## Selecting from films with (100) faces on the basis of ionisation energy

Using SIESTA at the PBEsol level, we calculate the ionisation energy of 11 films with (100) faces one at a time until a value of 7.2 eV, within 0.2 eV, is found. All structures had been optimised with r2SCAN before the present calculations.

The table below gives the band gap of each candidate, taken from previous calculations.

```
candidate       crystal structure    film  band gap (eV)
CuSbS2(100)                  Pnma  15.0 Å          0.223
Sc2O3(100)                   C2/m  22.5 Å          3.682
LaBC(100)                    I4mm   8.0 Å          0.583
HfO2(100)                  Pca2_1   5.2 Å          4.064
Cu2SiTe3(100)                Imm2   4.2 Å          0.870
ZrSiGe2O8(100)               Cmmm   9.3 Å          0.974
Cu2GeS3(100)                 Imm2   3.7 Å          1.062
BaZrS3(100)                  Pnma   3.5 Å          0.611
HfNbNO3(100)                 P2_1  14.9 Å          2.493
Li2GePbS4(100)              I-42m   9.7 Å          1.873
La2BiN(100)                P4/nmm   9.5 Å          0.530
```

Previous results for films with (100) faces reveal a positive correlation: those with a larger band gap mostly exhibit a higher ionisation energy. This informs the order of evaluation. The initial calculation, for LaBC(100), returns an ionisation energy of 1.8 eV. The result is below the target, so HfO2(100), with a larger band gap of 4.064 eV, is calculated next and gives 7.3 eV. After two runs, HfO2(100) is found to give 7.3 eV, within tolerance of the target.